To find at which share of Al replaced by Ga the bulk modulus of Al4PN3 (Pm) comes to 125 GPa, within 2 GPa, we ran calculations with SevenNet-l3i5 in SevenNet. The available settings are limited to 0, 25, 50 and 75 %, and no runs are possible between or beyond them.

At 0 %, the first calculation gives 153 GPa. The starting setting sat at the edge of what is available, and the value it produced is too high. That leaves only settings on one side. Running 25 % next gives 141 GPa. A linear estimate from the last two runs puts the target at about 58 %. We run the nearest available setting, 50 %, and get 124 GPa. The value falls within the tolerance of the target, which completes the search in three runs.